The aim is to find the biaxial strain in the (010) plane at which the density of TaNbO5 (Pmn2_1) reaches 6.13 g/cm³ within 0.01 g/cm³. Each run uses PBEsol in VASP. Only the settings -1.5, -0.75, 0, +0.75 and +1.5 % are available for calculation.

A first calculation at 0 % gives 6.07 g/cm³. The last result was too low. The relevant physical fact is that stretching a crystal usually lowers its density. Accordingly, -1.5 % was chosen next. This run gave 6.19 g/cm³. A straight line through the last two runs reaches the target at about -0.75 %. The nearest available setting is -0.75 %, which gives 6.13 g/cm³. This result matches the target of 6.13 g/cm³ within the tolerance. The search ends here, after three runs.